Our aim was to tune the biaxial strain in the (0001) plane until the effective hole mass of WMoSe4 (P-6m2) came within 0.010 mₑ of 0.881 mₑ. All runs were done in GPAW 26.7.0 with LDA. Our choice was restricted to the settings we could actually run, which were -1.6, -0.8, 0, +0.8 and +1.6 %.

We started at -1.6 % and got 1.018 mₑ. The value from the first run, at the extreme setting, was too high. With only one direction left to go, we moved on to -0.8 %. This run gave 0.950 mₑ. The linear estimate from the last two runs is about +0.01 %. We used 0 %, the nearest available setting, which gives 0.887 mₑ. That is within the tolerance, so the search stops here.